**Which of the gold-doped crystals has the wanted substitution energy**

The question was which of these 12 gold-doped crystals has a substitution energy of 1.673 eV, give or take 0.200 eV. I ran the candidates one by one with PET-OMat-S in UPET 0.3.1.

Earlier calculations give the distance to the site's neighbours for each candidate:

```json
[
  {"candidate": "ZrO2", "crystal structure": "P4_2/nmc", "defect": "Au-doped, cell of 48 atoms", "mean distance to neighbours (Å)": 2.00},
  {"candidate": "PtSb2", "crystal structure": "Pa-3", "defect": "Au-doped, cell of 24 atoms", "mean distance to neighbours (Å)": 2.80},
  {"candidate": "Ir", "crystal structure": "hcp", "defect": "Au-doped, cell of 36 atoms", "mean distance to neighbours (Å)": 2.79},
  {"candidate": "RuB2", "crystal structure": "Pmmn", "defect": "Au-doped, cell of 24 atoms", "mean distance to neighbours (Å)": 2.31},
  {"candidate": "MnZn", "crystal structure": "CsCl type", "defect": "Au-doped, cell of 32 atoms", "mean distance to neighbours (Å)": 2.70},
  {"candidate": "PtIrMo6", "crystal structure": "Pm-3", "defect": "Au-doped, cell of 32 atoms", "mean distance to neighbours (Å)": 2.83},
  {"candidate": "PdSi", "crystal structure": "Pnma", "defect": "Au-doped, cell of 32 atoms", "mean distance to neighbours (Å)": 2.74},
  {"candidate": "ZnAg2", "crystal structure": "I4/mmm", "defect": "Au-doped, cell of 27 atoms", "mean distance to neighbours (Å)": 2.86},
  {"candidate": "Ni", "crystal structure": "fcc", "defect": "Au-doped, cell of 27 atoms", "mean distance to neighbours (Å)": 2.56},
  {"candidate": "BaPtSi3", "crystal structure": "I4mm", "defect": "Au-doped, cell of 25 atoms", "mean distance to neighbours (Å)": 2.59},
  {"candidate": "CoNi2RuSi8", "crystal structure": "P4/mmm", "defect": "Au-doped, cell of 24 atoms", "mean distance to neighbours (Å)": 2.55},
  {"candidate": "RuMo", "crystal structure": "WC type", "defect": "Au-doped, cell of 36 atoms", "mean distance to neighbours (Å)": 2.80}
]
```

Earlier results help here. For gold-doped crystals, those with a larger distance to the site's neighbours mostly show a lower substitution energy. So the distance to the site's neighbours guides the search.

The first candidate was Au-doped PtSb2. Its substitution energy came out at 1.142 eV.

Too low. Next was Au-doped PdSi, with a smaller distance to the site's neighbours of 2.74 Å. The result was 1.398 eV.

A linear estimate from the last two results points to a distance to the site's neighbours near 2.68 Å. The closest remaining candidate is Au-doped MnZn (2.70 Å). The result was 0.048 eV.

That didn't follow the rule. The result for Au-doped MnZn moved away from the target, so more than distance to the site's neighbours matters here. I kept going. To raise the result, the next candidate is Au-doped Ni, whose distance to the site's neighbours of 2.56 Å is smaller. It gives 0.637 eV.

From the last two results, a linear estimate suggests a distance to the site's neighbours of about 2.31 Å. So I ran Au-doped RuB2, whose distance to the site's neighbours of 2.31 Å is closest. That gave 3.984 eV.

A straight line through the two latest results hits the target at a distance to the site's neighbours of about 2.48 Å. The best match left is Au-doped CoNi2RuSi8, at 2.55 Å, and it gave 1.611 eV.

That matches 1.673 eV within the tolerance. This is the one. It took six runs.